Which of the 13 crystals of three elements has an elastic constant C44 of 73 GPa, within 3 GPa? To answer this, candidates were calculated one after another with MACE-MPA-0+D3(BJ) in MACE 0.3.16.

The table below gives the formation energy of every candidate as known from previous calculations.

| candidate | formation energy (eV/atom) |
|---|---|
| BiAsTe2 (P3m1) | -0.10 |
| ZnCS3 (R-3c) | -0.10 |
| ScGaO3 (R32) | -2.88 |
| In3AsP2 (I-4m2) | -0.18 |
| LuScO3 (R32) | -3.83 |
| Ga2CdO4 (spinel) | -1.86 |
| LaLuO3 (P-3m1) | -3.70 |
| MgZn4S5 (R3m) | -0.99 |
| CaZrO3 (cubic perovskite) | -3.29 |
| MgHfO3 (R32) | -3.40 |
| Cu3AgO2 (R-3m) | -0.35 |
| GaSiO3 (P-31m) | -2.47 |
| Zn3CdS4 (P-43m) | -0.81 |

Earlier data for crystals of three elements suggest that the formation energy and the elastic constant C44 vary in opposite directions: where the formation energy is higher, the elastic constant C44 is mostly lower. The choice of candidates followed this pattern. The search started with MgZn4S5, yielding 21 GPa. Since the value was too low, LaLuO3 was calculated next, its formation energy of -3.70 eV/atom being lower. The result was 76 GPa. As the value lies within the tolerance, this is the crystal sought, found after two runs.